Setting the band gap of Al2Ga2InAs5 (Cm) by adjusting the biaxial strain in the (001) plane

We want the biaxial strain in the (001) plane at which Al2Ga2InAs5 (Cm) has a band gap of 1.24 eV, give or take 0.02 eV, and find it with HSE06@PBE in GPAW 26.7.0. For the structures, we used geometries relaxed with r2SCAN. The set of possible runs is fixed: -2, -1, 0, +1 and +2 %.

The first run, at 0 %, gives 1.50 eV. The value is too high, but one run alone does not tell us which way to move. A second run at +1 % gives 1.41 eV. Drawing a straight line through the last two results puts the target at roughly +2.9 %. We therefore run at +2 %, the closest setting available, and get 1.23 eV. The run at +2 % gives 1.23 eV, which meets the target, so the search ends here after three runs.

The runs mentioned on this page are tabulated below in the sequence they were done.

<table>
<tr><th>strain (%)</th><th>band gap (eV)</th></tr>
<tr><td>0</td><td>1.50</td></tr>
<tr><td>1</td><td>1.41</td></tr>
<tr><td>2</td><td>1.23</td></tr>
</table>